The aim is to find the biaxial strain in the (001) plane at which the minimum direct gap of TiPtSi (half-Heusler) reaches 1.65 eV, within 0.01 eV. This is determined by a series of PW91 calculations in GPAW 26.7.0. Calculations are available only at the following settings: -2.4, -1.6, -0.8 and 0 %.

The initial setting is 0 %. This gives 1.72 eV. The initial calculation was made at an extreme setting and produced a value above the target. This leaves only settings on one side, and the search proceeds to −0.8 %, for which the result is 1.65 eV. The result lies within the tolerance, so the search is concluded.